Looking through crystals with the rock-salt structure for the right density

The search ran over 14 crystals with the rock-salt structure, looking for a density of 3.423 g/cm³ within 0.200 g/cm³. Candidates were calculated one after another with PBE0 in the unnamed plane-wave code. We already had the mean atomic mass for each candidate, as the table below shows.

\begin{tabular}{lr}
\hline
candidate & mean atomic mass (u) \\
\hline
YSb & 105.3 \\
PbTe & 167.4 \\
SiC & 20.0 \\
AlN & 20.5 \\
CdS & 72.2 \\
CsH & 67.0 \\
NaCl & 29.2 \\
MgO & 20.2 \\
KBr & 59.5 \\
NaF & 21.0 \\
CdSe & 95.7 \\
NaI & 74.9 \\
SrTe & 107.6 \\
GaAs & 72.3 \\
\hline
\end{tabular}

Earlier work on crystals with the rock-salt structure had shown that a higher mean atomic mass mostly meant a higher density, so we chose accordingly. The first candidate was NaCl, and its density came out as 2.154 g/cm³. It was too low, so we went for a crystal with a higher mean atomic mass. That was KBr, at 59.5 u, and it came out at 2.674 g/cm³. Joining the last two results with a straight line, we put the target at a mean atomic mass of roughly 103.1 u. We took YSb, the closest one left at 105.3 u, and got 5.900 g/cm³. The linear estimate from the last two results gave a mean atomic mass of about 70.1 u for the target. Nearest among the rest was CdS, at 72.2 u, with a result of 5.900 g/cm³. Since the result was above the target, we moved to a lower mean atomic mass and took CsH (67.0 u), which gave 3.432 g/cm³. So this crystal was the one, and the search ended.